Dependence of the density of PtS (P4_2/mmc) on pressure

This search determines the pressure that brings the density of PtS (P4_2/mmc) to 10.755 g/cm³ (tolerance 0.050 g/cm³). Each run is a PBEsol calculation in Quantum ESPRESSO. Runs are available only at 0, 4, 8 and 16 GPa.

Run 1 at 0 GPa: 10.325 g/cm³. Because pressure raises the density, a value that is too low calls for a move toward 4 GPa. That run gives 10.610 g/cm³. The last step went the right way but not far enough, so the next run is at 16 GPa. It gives 11.369 g/cm³. A straight line through the last two runs reaches the target at about 6.3 GPa. The nearest available setting, 8 GPa, gives 10.876 g/cm³. Between the adjacent settings 4 GPa and 8 GPa the result crosses 10.755 g/cm³, yet neither run is within the tolerance. Of the two, 8 GPa is closer, giving 10.876 g/cm³. A linear estimate puts the crossing at about 6.2 GPa.